Finding a target density among crystals of space group P-6m2

The goal is a density of 6.0 g/cm³, within 0.3 g/cm³. The candidates are 15 crystals of space group P-6m2. We calculate them one after the other with PBEsol, using Quantum ESPRESSO 7.5. Below is the mean atomic mass of each candidate. These values are already known.

<table>
<tr><th>candidate</th><th>mean atomic mass (u)</th></tr>
<tr><td>HfTaNb2N4</td><td>75</td></tr>
<tr><td>BaNi4Si2Pb</td><td>79</td></tr>
<tr><td>YSc2AlO6</td><td>30</td></tr>
<tr><td>CaLiY6</td><td>73</td></tr>
<tr><td>Al7Ni</td><td>31</td></tr>
<tr><td>KSrCO3F</td><td>29</td></tr>
<tr><td>Ru2CO</td><td>58</td></tr>
<tr><td>VCo2MoP4</td><td>49</td></tr>
<tr><td>Na6SeC</td><td>29</td></tr>
<tr><td>TiTaN2</td><td>64</td></tr>
<tr><td>ScV2N2Cl</td><td>35</td></tr>
<tr><td>VWC2</td><td>65</td></tr>
<tr><td>V4AsC2Cl</td><td>42</td></tr>
<tr><td>HfAlWC</td><td>100</td></tr>
<tr><td>ZrTa2N3</td><td>83</td></tr>
</table>

Among crystals of space group P-6m2, the density is mostly higher where the mean atomic mass is higher. This is known from earlier results. We choose candidates with it in mind.

For VWC2, the first candidate, the density is 9.6 g/cm³. The value is above the target. So the next crystal should have a lower mean atomic mass. ScV2N2Cl has 35 u, and it gives 4.9 g/cm³. The linear estimate for the mean atomic mass is about 42 u. No crystal left matches it exactly. V4AsC2Cl comes closest with 42 u and gives 6.0 g/cm³. This value is close enough to 6.0 g/cm³. We have found our crystal.